To find which of 12 crystals that contain aluminium came to a minimum direct gap of 1.687 eV, within 0.200 eV, candidates were calculated singly in VASP 6.6.1 with HSE06. Before these calculations, all structures had been relaxed with PBEsol. The following table gives the known mean atomic mass of each candidate.

```
candidate	structure	mean atomic mass (u)
Al3In3AsP5	P3m1	55
Al4GaSb2P3	R3m	51
AlCuSi2O6	C2/c	24
Zn2Al2O5	P6_3/mmc	29
AlCuS2	I-42d	39
AlP	zinc blende	29
AlInCu2O4	C2/m	42
Al2BiAs	P3m1	84
AlAs	wurtzite	51
ScAl2BiO6	R3	40
AlIn3O6	Cm	47
ScAlO3	R3	24
```

The search was guided by a trend seen earlier for crystals that contain aluminium: where the mean atomic mass was higher, the minimum direct gap was mostly smaller.

The first candidate was ScAlO3, whose minimum direct gap came out as 6.483 eV.

Since the value exceeded the target, the next candidate was Al2BiAs, with a higher mean atomic mass of 84 u. Its result was 0.213 eV.

The result was too low, so a crystal with a lower mean atomic mass was taken next: Al3In3AsP5, whose mean atomic mass is 55 u. It gave 1.620 eV.

The search ended here, since this was the crystal that had been sought.